At which biaxial strain in the (001) plane does the strain normal to the plane of AlBN2 (Cm) reach 0.145 %, to within 0.030 %? Calculations with PW91 in SIESTA can answer that. Not every setting is open to calculation. Runs can be carried out at -1, -0.5, +0.5 and +1 % only.

At +1 %, the starting point, the result is −0.268 %. It is well established that a crystal that is stretched in a plane usually gets thinner across it. Given that the current value is too low, +0.5 % is the natural next choice, and it yields −0.136 %. A linear estimate puts the target at about −0.56 %. With −0.5 % as the closest available setting, the calculation returns 0.136 %. With that, the target of 0.145 % is met within the tolerance after three runs.

Laid out in order, the runs described above look like this.

| strain (%) | normal strain (%) |
|---|---|
| 1 | −0.268 |
| 0.5 | −0.136 |
| −0.5 | 0.136 |